Which of the point defects in crystals that contain aluminium has the wanted substitution energy

The task is to find, among 13 point defects in crystals that contain aluminium, one whose substitution energy is 0.401 eV to within 0.100 eV. Each candidate is calculated separately with PBEsol in the unnamed code.

Earlier calculations give the distance to the site's neighbours of each candidate, as listed in the table below.

| candidate | crystal structure | defect | mean distance to neighbours (Å) |
|---|---|---|---|
| Al4Bi2O9 | Pbam | Cd-doped, cell of 30 atoms | 2.182 |
| Sc2AlInO6 | R3 | Si-doped, cell of 40 atoms | 1.833 |
| Ti3AlC | Pm-3m | Ga-doped, cell of 40 atoms | 2.913 |
| AlCu | C2/m | Pb-doped, cell of 30 atoms | 2.858 |
| Al3Co | P4/mmm | Zn-doped, cell of 32 atoms | 2.611 |
| AlGa2InO6 | Cm | Zn-doped, cell of 40 atoms | 1.974 |
| AlP | NiAs type | Ge-doped, cell of 48 atoms | 2.590 |
| Al4Ni3Rh | P4/mmm | Mn-doped, cell of 32 atoms | 2.461 |
| AlIn4Sb2P3 | R3m | Si-doped, cell of 30 atoms | 2.471 |
| Al4CoNi3 | Im-3m | Si-doped, cell of 32 atoms | 2.408 |
| AlGa3O6 | Cm | In-doped, cell of 30 atoms | 2.014 |
| Ti6AlInC2 | P4/mmm | Zn-doped, cell of 40 atoms | 2.902 |
| AlGaIn2SbAs3 | Pm | Zn-doped, cell of 32 atoms | 2.478 |

The choice is guided by earlier results for point defects in crystals that contain aluminium, in which a larger distance to the site's neighbours mostly comes with a lower substitution energy. We begin with Cd-doped Al4Bi2O9. Its substitution energy comes out as 7.330 eV. The value exceeds the target, which points to a crystal with a larger distance to the site's neighbours. Ga-doped Ti3AlC has 2.913 Å, and its calculation gives −0.243 eV. From a straight line through the two latest results, we expect the target near a distance to the site's neighbours of 2.851 Å. The nearest remaining candidate is Pb-doped AlCu, with 2.858 Å, which gives 1.614 eV. Since the value is too high, we choose Zn-doped Ti6AlInC2, whose distance to the site's neighbours is larger, at 2.902 Å. Its result is 0.456 eV. Since this result lies within the tolerance, this crystal is the one sought.